Using PBE in the unnamed plane-wave code, we search for the biaxial strain in the (11-20) plane at which the minimum optical phonon frequency of Os (hcp) comes to 155.97 cm⁻¹, allowing a deviation of 0.90 cm⁻¹. Our calculations admit no settings other than 0, +1, +2 and +3 %.

A first calculation at 0 % returns 162.59 cm⁻¹. With the first run at the outermost setting and its value too high, all remaining settings lie on a single side. The calculation therefore continues with +2 %, which yields 150.16 cm⁻¹.

A straight line through the last two runs reaches the target at about +1.1 %. The nearest available setting is +1 %, and it gives 156.28 cm⁻¹. The result is close enough to the target of 155.97 cm⁻¹, so no further run is needed.